**Finding the strain along [100] under uniaxial stress for a target uniaxial stress in FeCoNi (Imm2)**

For FeCoNi (Imm2), the uniaxial stress depends on the strain along [100] under uniaxial stress. This search finds the strain along [100] under uniaxial stress that gives a uniaxial stress of 3.424 GPa, within 0.400 GPa. The calculations are done with MACE-MPA-0 in MACE. Runs are possible only at the following settings: -2, -1, +1 and +2 %.

At +1 %, the first run gives 1.705 GPa.

The value so far is too low. Since more stretching needs more tensile stress, the next setting is taken from the side this points to. That setting is +2 %. It gives 3.151 GPa.

The target of 3.424 GPa is reached within the tolerance. The search stops after two runs.